The aim is to find the biaxial strain in the (0001) plane at which LuY3O6 (R3) has a minimum direct gap of 4.3 eV, to within 0.1 eV. Calculations were carried out with PBEsol in CP2K 2026.2. Before these calculations, all structures were relaxed with PBE. The available settings are limited to 0, +1.2, +2.4 and +3.6 %.

A first calculation at +3.6 % gives a value of 3.6 eV.

The value from the first run, taken at an end of the range, was too low. Since the search cannot go further in that direction, it proceeds to +2.4 %, where the value is 3.9 eV.

Fitting a straight line to the two most recent points suggests about +0.8 %. The closest setting that can be used is +1.2 %, where the result is 4.1 eV.

According to a straight line through the last two values, the target should be met at roughly 0.0 %. The run at 0 %, the nearest setting available, gives 4.4 eV.

This agrees with the target of 4.3 eV within the tolerance, and the search ends after four runs.